Target: a mean nearest-neighbour distance of 2.4261 Å, with a tolerance of 0.0300 Å, from a pool of 12 crystals of space group P3m1 that contain copper. We calculate candidates one by one with SevenNet-0 in SevenNet.

We already have the mean atomic mass of each candidate, shown below.

| candidate | mean atomic mass (u) |
|---|---|
| InCoCu | 79 |
| MgCuO2 | 30 |
| Al2NiCu | 44 |
| Ti2CuAg | 67 |
| AlCuO2 | 31 |
| NaCoCuS2 | 42 |
| Al3CuPt | 68 |
| Al2Cu2Au3Sn2 | 112 |
| In4Ni5Cu3 | 79 |
| Al3CoCu | 41 |
| Mn3Cu3Sb2P | 70 |
| TiCo3Cu4 | 60 |

The choice follows a trend seen for crystals of space group P3m1 that contain copper. Earlier results show that a higher mean atomic mass mostly comes with a larger mean nearest-neighbour distance. First up is Mn3Cu3Sb2P, which gives 2.4958 Å. Above the target, so a lower mean atomic mass is next: Ti2CuAg with 67 u. Result: 2.7218 Å. Ti2CuAg went the wrong way despite its mean atomic mass. So mean atomic mass alone does not decide it, and the search goes on. Since that is too high, we choose Al3CoCu, with a lower mean atomic mass of 41 u, and obtain 2.4283 Å. That is close enough to 2.4261 Å. This crystal is the answer, and the search took three runs.